**The lattice parameter c of AlCuO2 (R-3m) as a function of pressure**

The aim is to find the pressure that brings the lattice parameter c of AlCuO2 (R-3m) to 16.91 Å, within 0.01 Å. Each run is a PET-OMAD-S calculation in UPET 0.3.1. For reference, the available settings are 0, 2, 4, 6 and 8 GPa, and no others.

Starting at 6 GPa, the calculation gives 16.82 Å. So far the result is too low, and pressure usually shortens the lattice parameters. The search therefore continues with 4 GPa, and the value becomes 16.85 Å. The last two points define a straight line that meets the target at about 0.0 GPa. At 0 GPa, the closest available setting, the value is 16.91 Å. With this, the target of 16.91 Å is reached within the tolerance, and no further runs are needed.